Band gap of BN (P6_3/mmc) as a function of strain along [0001] under uniaxial stress

Using DFTB+ with non-SCC DFTB+LJ, runs for BN (P6_3/mmc) at different values of strain along [0001] under uniaxial stress are made until the band gap comes within 0.006 eV of 3.426 eV. For the structures, a prior rev-vdW-DF2 relaxation was used. We can run at -1.5, -0.75, 0, +0.75 and +1.5 %, with nothing in between.

The search starts at -1.5 %, which gives 3.334 eV.

With the starting run at the edge of the range and its value too low, all remaining candidates lie on one side. Result for -0.75 %: 3.368 eV.

Drawing a straight line through the two latest results puts the target at about +0.53 %, so +0.75 % is used as the nearest available setting. Result: 3.430 eV.

That is within tolerance, so the search stops here.